Our aim is a density of 8.711 g/cm³ for W4Se3S5 (P3m1), within 0.020 g/cm³. The setting to vary is the biaxial strain in the (0001) plane, and each run is a PBE+D3(BJ) calculation in VASP. Runs can be done at -3, -2, -1 and 0 %, but not at any setting in between or beyond.

The first run, at 0 %, gives 8.564 g/cm³.

The current result is too low. Given that stretching a crystal usually lowers its density, the setting −2 % is the sensible next step, and it yields 8.852 g/cm³.

A straight line through the last two runs reaches the target at about −1.0 %. The nearest available setting is −1 %, which gives 8.704 g/cm³.

That meets the target of 8.711 g/cm³. The search is complete after three runs.